The question is at which pressure the density of PtMo3 (Pm-3n) reaches 13.5 g/cm³, within 0.1 g/cm³. Calculations with PET-MAD-S 1.6 in UPET answer it. Calculations are available only at 0, 5, 10 and 20 GPa, so the answer must be chosen from these settings.

Starting at 0 GPa gives 12.9 g/cm³. It is known that pressure raises the density. The present value is too low, so the search moves to 5 GPa and obtains 13.2 g/cm³. The last two points, joined by a straight line, meet the target at roughly 10.0 GPa. The closest available setting is 10 GPa, with a result of 13.5 g/cm³. The result is within the tolerance, which ends the search after three runs.